We looked for the strain along [1-100] under uniaxial stress that brings the volume per atom of ZrSnSe2S2 (P3m1) to 24.551 Å³, with a tolerance of 0.020 Å³, using PET-MAD-S 1.6+D3(BJ) in UPET. The calculations could be done at -2, -1, 0, +1 and +2 % only.

We started at 0 % and got 24.308 Å³.

Since stretching a crystal usually gives it more volume and our value was too low, it made sense to try +2 % next. That run gave 24.541 Å³.

That lies within the tolerance of the target, so no more runs are needed.